The aim is to find the strain along the line at right angles to a shortest lattice vector under uniaxial stress at which GaTe (single layer) has a film height of 5.39 Å, within 0.01 Å. Method: PBEsol in VASP. The search is limited to 0, +1, +2 and +4 %, as runs at other settings are not possible.

Starting at 0 % gives 5.42 Å.

Starting at the extreme setting left a value that is too high. Every remaining setting lies on one side. The next run uses +1 % and gives 5.39 Å. This is within the tolerance of the target, so the search ends.